Which biaxial strain in the (0001) plane gives Mg2SiSnO6 (R3) a volume per atom of 10.7 Å³? We accept results within 0.1 Å³. The calculations use LAMMPS 22 Jul 2025 with rigid-ion Morse. Only a fixed set of settings can be used. These are -1.5, 0, +1.5 and +3 %.

At 0 %, the first run gives 10.3 Å³.

From physics we know that stretching a crystal usually gives it more volume. The current value is too low, so we move to +3 %. The result is 10.8 Å³. It is within the tolerance. So two runs were enough to reach the target.